This section searches 8 crystals with the wurtzite structure for one with a band gap of 1.3 eV to within 0.1 eV, calculating the band gap of each candidate in turn with rev-vdW-DF2 in Quantum ESPRESSO 7.5. The crystal structures were relaxed beforehand with PBEsol.

Candidates and their known mean atomic mass:

| candidate | mean atomic mass (u) |
|---|---|
| ZnSe | 72.2 |
| MgO | 20.2 |
| ZnTe | 96.5 |
| ZnS | 48.7 |
| MgSe | 51.6 |
| MgS | 28.2 |
| ZnO | 40.7 |
| CdS | 72.2 |

Among crystals with the wurtzite structure, a higher mean atomic mass mostly goes with a smaller band gap, according to earlier results. The choice of the next candidate follows this trend.

The search begins with MgS, for which the calculated band gap is 3.4 eV. Since the result exceeds the target, the search turns to ZnSe, whose mean atomic mass is higher, at 72.2 u. Its result is 1.3 eV. The target of 1.3 eV is met by ZnSe, at 1.3 eV. Total: two runs.